**Finding the right pressure for a chosen density in BN (zinc blende)**

The goal is a density of 3.527 g/cm³ for BN (zinc blende), give or take 0.007 g/cm³. The question is what pressure gets there. We use PBEsol calculations in VASP 6.6.1 to find out. Runs were possible at a fixed set of settings only. These were 0, 4, 8 and 16 GPa.

A first calculation at 0 GPa gives 3.510 g/cm³. It is known that pressure raises the density. With the value too low, the search turns to 8 GPa. The result there is 3.581 g/cm³. One result is above the target and the other below, at 0 GPa and 8 GPa. A run at 4 GPa, in between, gives 3.546 g/cm³. The search ends without a match. The target of 3.527 g/cm³ lies between the results for 0 GPa and 4 GPa, two neighbouring settings. Neither result is within the tolerance. The closest is 0 GPa, with 3.510 g/cm³. A straight line between the two results reaches the target at about 1.9 GPa.